At which biaxial strain in the (0001) plane does the volume per atom of Ti2TeSe3 (P3m1) reach 22.29 Å³, give or take 0.02 Å³? Calculations with LDA in CP2K 2026.2 can answer that. Runs are possible at -1, -0.5, 0, +0.5 and +1 %, and at no other settings.

At −0.5 %, the first calculation comes out at 21.97 Å³. Physics gives a clear hint here, since stretching a crystal usually gives it more volume. As the value so far is too low, the next step is 0 %, which yields 22.07 Å³. A straight line through the last two runs reaches the target at about +1.10 %. The nearest available setting is +1 %, which gives 22.29 Å³. That is close enough, and the search ends.